**Finding a given density among crystals of space group R3**

This entry searches 13 crystals of space group R3 for one whose density is 4.9 g/cm³ to within 0.1 g/cm³. Candidates are calculated one after another with PBEsol, using VASP 6.6.1. For each candidate, the table gives the mean atomic mass, which is known in advance.

```
candidate   mean atomic mass (u)
ZnCuSi2O6                  28.11
Ru4SiC3                    58.55
HfCdCuSnO6                 56.91
Nb2GeO6                    39.38
MgTi2ZnO6                  28.14
Al2Ga3InP6                 46.98
FeCuSn2O6                  45.28
GaAuSn2O6                  60.01
Ge3Sn3N8                   49.01
ZnIn2SnO6                  50.97
Cd3Se2S                    87.87
Ce2SnPbO6                  70.21
VIn3O6                     49.14
```

Within crystals of space group R3, previous results suggest that a higher mean atomic mass usually comes with a higher density, so the mean atomic mass serves as a guide. The first candidate is VIn3O6, with a calculated density of 6.8 g/cm³. That is too high, so a crystal with a lower mean atomic mass is chosen next: MgTi2ZnO6, whose mean atomic mass is 28.14 u. It gives 4.6 g/cm³. That is too low, so a crystal with a higher mean atomic mass is chosen next: Nb2GeO6, whose mean atomic mass is 39.38 u. It gives 4.9 g/cm³. This meets the target of 4.9 g/cm³ within the tolerance, so this crystal is the match, after three runs.